I wanted to know at which share of S replaced by Se the mean nearest-neighbour distance of Cd3CoS4 (Amm2) would come to 2.543 Å, within 0.006 Å. This was worked out with PBE calculations in VASP. Runs were possible only at the settings 0, 25, 50, 75 and 100 %, so the calculations were limited to these values.

I started at 25 %, which gave 2.465 Å.

The value was below the target. Since one run could not show the direction, a second run was made at 0 %, which gave 2.426 Å.

The last two runs, joined by a straight line, pointed to about 75 %. Since the nearest available setting was 75 %, the run was made there. It gave 2.525 Å.

A straight line through the last two runs reached the target at about 89 %. The nearest available setting was 100 %, which gave 2.547 Å.

This was within the tolerance of the target, so the search ended.